### Finding the right biaxial strain in the (0001) plane for a target volume per atom of SrCu4As2 (R-3m)

For SrCu4As2 (R-3m), which biaxial strain in the (0001) plane brings the volume per atom to 15.94 Å³, give or take 0.03 Å³? We find out by running PBEsol in GPAW. Calculations can be done at -3, -2, -1 and 0 % and at no other settings.

We start at 0 % and get 16.54 Å³. We are too high at the moment. Recall that stretching a crystal usually gives it more volume. Following that, we try -1 % next, which gives 16.32 Å³. Going by a straight line through the two latest runs, the target sits at about -2.7 %. We run at -3 % and obtain 15.93 Å³. That is within the tolerance, so the search ends here after three runs.